Which thickness of a film with (001) faces brings the mean nearest-neighbour distance of ZrN (rock salt) to 2.2346 Å, within 0.0010 Å? PBEsol calculations in Quantum ESPRESSO are made at several settings to find out. The available settings are limited to 6.8, 11.4, 15.9 and 20.5 Å.

Starting at 15.9 Å gives a value of 2.2426 Å. Too high, but the direction is not yet known, so the next run is at 6.8 Å. It gives 2.2135 Å. With the target between the values at 6.8 Å and 15.9 Å, the run at 11.4 Å comes next and gives 2.2343 Å. This is within the tolerance. The search ends after three runs.